This search addresses the biaxial strain in the (001) plane at which Ga2In4Sb3P3 (Cm) attains a mean nearest-neighbour distance of 2.545 Å (tolerance 0.001 Å), using MACE 0.3.16 at the MACE-MPA-0+D3(BJ) level. The search was confined to the discrete settings -1.6, -0.8, 0, +0.8 and +1.6 %.

An initial run at 0 % yields 2.532 Å.

The current value was too low. Given that stretching a crystal usually moves its atoms apart, a run at +1.6 % was carried out, and 2.546 Å was found.

The tolerance is therefore satisfied, and the search was completed after two runs.